The question is which of 12 crystals of three elements has a shear modulus of 101.0 GPa. A tolerance of 9.0 GPa is allowed. Each candidate is calculated one at a time with r2SCAN+D3(BJ)-ATM in the unnamed plane-wave code.

The formation energy of every candidate is known from earlier calculations. It is shown below.

```
candidate	formation energy (eV/atom)
ZrHfO4 (Pmmn)	-3.7713
ZrTa3C4 (Pm-3m)	-0.8378
ScInN2 (P3m1)	-1.0338
TaNbN2 (P-6m2)	-1.3287
TiSiO4 (F-43m)	-3.0757
TiSiO4 (P-42_1m)	-3.0558
In2TeS (P3m1)	-0.5560
In2SeS (P3m1)	-0.7045
GeSeS (P3m1)	-0.2371
Sc4InN5 (I4/m)	-1.7795
In2SeS (Pmn2_1)	-0.6983
TaPO4 (Cmcm)	-2.3604
```

Earlier results for crystals of three elements show a pattern. Those with a higher formation energy mostly have a lower shear modulus. This guides the choice.

1. We start with TiSiO4 (P-42_1m). The result is 158.6 GPa.
2. The value is too high. We choose TaPO4, whose formation energy is higher, at -2.3604 eV/atom. It returns 95.3 GPa.

This matches the target of 101.0 GPa. The crystal sought is found after two runs.